Crystals of space group P3m1 that contain arsenic: a search on density

Which of 16 crystals of space group P3m1 that contain arsenic gives a density of 6.897 g/cm³? We accept results within 0.100 g/cm³. Calculations use PBE in VASP 6.6.1, one candidate at a time. Known values of mean atomic mass for the candidates:

| candidate | mean atomic mass (u) |
|---|---|
| In4Sb3As | 112.4 |
| AlGaSbAs | 73.3 |
| Ga3InSb2As2 | 89.7 |
| Al3B2AsN6 | 21.8 |
| AlIn2As2P | 72.9 |
| Al2BSb2As | 63.9 |
| EuCd2SbAs | 114.7 |
| EuSnAsN | 89.9 |
| TiGaInAs3 | 76.2 |
| Ga4AsP3 | 55.8 |
| Al6Sb4AsN | 61.5 |
| Ga4AsN3 | 49.5 |
| Ga4AsPN2 | 51.6 |
| AlAsN2 | 32.5 |
| AlGa2SbAs2N2 | 58.3 |
| Ga8Sb3As2P3 | 72.9 |

We pick candidates using earlier results for crystals of space group P3m1 that contain arsenic. In that group, mean atomic masses and densities mostly rise together.

The first candidate is Al6Sb4AsN. Its density comes out as 3.975 g/cm³.

The result is below the target. The next candidate should have a higher mean atomic mass. We take In4Sb3As, whose mean atomic mass is 112.4 u, and get 5.371 g/cm³.

Too low. We move to a higher mean atomic mass and try EuCd2SbAs (114.7 u). The result is 6.829 g/cm³.

This is the crystal the search was after. It took three runs to find it.